There are 12 crystals of three elements to choose from. We look for one with a maximum zone-centre phonon frequency without LO shift of 194 cm⁻¹, within 20 cm⁻¹. The maximum zone-centre phonon frequency without LO shift is calculated with PET-OMat-S in UPET 0.3.1, one candidate at a time.

The table below lists the bulk modulus of each candidate from earlier calculations.

| candidate | structure | bulk modulus (GPa) |
|---|---|---|
| Zr3Ti2Al | R32 | 91 |
| Sc2AlN3 | I4/mmm | 198 |
| CdCu2Pb | Heusler | 68 |
| LaTiPb4 | P6/mmm | 50 |
| Ce2Br3Cl3 | Pm | 26 |
| Hf5GeN8 | R-3m | 203 |
| MnCoP2 | Pmn2_1 | 172 |
| MgAlPt2 | P2_1 | 144 |
| Ca3GeAs | Pm-3m | 33 |
| TaAl10Cu | R-3 | 92 |
| Si2Ge3Pb | P3m1 | 52 |
| FeCoNi2 | Pmma | 180 |

Earlier data on crystals of three elements help here. In these, the maximum zone-centre phonon frequency without LO shift is mostly higher where the bulk modulus is higher. This tells us which candidate to try. The first calculation is for TaAl10Cu. It gives 357 cm⁻¹. This is too high. So we pick a crystal with a lower bulk modulus: Ca3GeAs, with 33 GPa. It gives 302 cm⁻¹. The result is above the target. The next candidate should have a lower bulk modulus. We take Ce2Br3Cl3, whose bulk modulus is 26 GPa. It gives 201 cm⁻¹. The tolerance is met. We have found the crystal we were looking for.